Among 8 films that contain indium, the aim is one with an ionisation energy of 6.1 eV, within 0.1 eV. Candidates are calculated one after another with rev-vdW-DF2 in CP2K 2026.2. Before these calculations, the structures were relaxed with r2SCAN, a different method.

For each candidate, the band gap is known from previous calculations:

```
candidate          crystal structure    film  band gap (eV)
AlInTl2Se4(100)                I-42m   4.0 Å            1.1
In5As4P(11-20)                   R3m   8.6 Å            0.9
Ga2In2AsN3(11-20)                R3m   7.1 Å            0.3
LiInSe2(010)                  Pna2_1   8.4 Å            1.8
In3As2P(100)                   I-4m2   4.3 Å            1.4
AlInO3(10-10)               P6_3/mmc   5.7 Å            1.5
GaIn2AsP2(010)                  Imm2  18.4 Å            0.6
Sc3In2N5(010)                   Immm   4.5 Å            1.4
```

In earlier results for films that contain indium, the ionisation energy was mostly higher where the band gap was larger. I took this as the guide for the search. For Sc3In2N5(010), the first candidate, the result is 4.2 eV. Too low. I moved to a larger band gap with LiInSe2(010) (1.8 eV), which gives 6.1 eV. So this crystal is the one that was wanted, and no further candidates need to be checked.